Which of these 13 crystals of space group I-42d has a mean nearest-neighbour distance of 2.72 Å, give or take 0.04 Å? We work through them one by one with MACE-MPA-0 runs in MACE 0.3.16. Here is the mean atomic mass for every candidate, known before the search:

| candidate | mean atomic mass (u) |
|---|---|
| AlAuSe2 | 95 |
| AlCuSe2 | 62 |
| GaCuTe2 | 97 |
| MgCdSe2 | 74 |
| CdGeP2 | 62 |
| ZnCdTe2 | 108 |
| ZnCdSe2 | 84 |
| BeGeN2 | 27 |
| Si2PbN4 | 46 |
| Lu2GeTe | 138 |
| AlAgSe2 | 73 |
| RbPH2O4 | 23 |
| LiPN2 | 16 |

Earlier results for crystals of space group I-42d show that those with a higher mean atomic mass mostly have a larger mean nearest-neighbour distance, which helps pick the next candidate.

Starting with MgCdSe2: 2.62 Å.

Below target. Next is ZnCdSe2, with a higher mean atomic mass (84 u). Result: 2.55 Å.

Not what the rule of thumb predicted: ZnCdSe2 is further off. Mean atomic mass isn't everything here. On to the next. As the result is too low, a candidate with a higher mean atomic mass is taken next. For GaCuTe2 (97 u), the calculation gives 2.62 Å.

A straight line through the last two results puts the target at a mean atomic mass of about 116 u. Of those left, ZnCdTe2 (108 u) is closest, and it gives 2.74 Å.

So this crystal is the one the search was after. Done after four runs.